For AgNO2 (Imm2), the task is to locate the strain along [100] under uniaxial stress that gives a band gap of 1.37 eV, with a tolerance of 0.01 eV. The runs are done with r2SCAN+D3(BJ) in VASP 6.6.1. The calculations can only be run at the following settings: -1.2, 0, +1.2 and +2.4 %.

The first run, at 0 %, gives 1.34 eV. Too low, then. To learn which way to go, a second run is made at +2.4 %, and it gives 1.41 eV.

Drawing a straight line through the last two results, we expect the target near +1.0 %. We run the closest available setting, +1.2 %, and obtain 1.37 eV. This result is close enough to the target of 1.37 eV, and the search stops after three runs.